## Finding a target bulk modulus among crystals of space group Amm2

Among 12 crystals of space group Amm2, a bulk modulus of 60 GPa (tolerance 8 GPa) is sought. Each candidate is calculated in turn with PBEsol using VASP 6.6.1.

Candidates and their mean nearest-neighbour distance, from prior calculations:

```
candidate	mean nearest-neighbour distance (Å)
CsRbAg4I6	2.971
NaTa2AgO6	2.134
Cs2PdBr3Cl	2.704
Mg4H7F	1.932
TiNbAl4	2.703
ScNbPb2O6	2.031
Nb3CN2	2.083
AlB3P4	2.021
AlGaIn2Sb4	2.710
Ga2In2SbP3	2.463
Mg4AsBrCl4	2.506
KLaTi2O6	2.086
```

In earlier results for crystals of space group Amm2, the bulk modulus is mostly lower when the mean nearest-neighbour distance is larger. This is used to choose the next candidate.

The first candidate is CsRbAg4I6, with a calculated bulk modulus of 12 GPa.

The value is below the target, so AlGaIn2Sb4 comes next. Its mean nearest-neighbour distance, 2.710 Å, is smaller, and its result is 46 GPa.

The straight line through the last two results reaches the target at a mean nearest-neighbour distance of about 2.603 Å, and Mg4AsBrCl4 (2.506 Å) is closest among those left. It gives 32 GPa.

Contrary to the rule of thumb, Mg4AsBrCl4 is further from the target than the previous candidate. The mean nearest-neighbour distance is not the only factor. Since the value is below the target, a candidate with a smaller mean nearest-neighbour distance follows: Ga2In2SbP3, at 2.463 Å. Result: 64 GPa.

This is the crystal that was looked for, after four runs.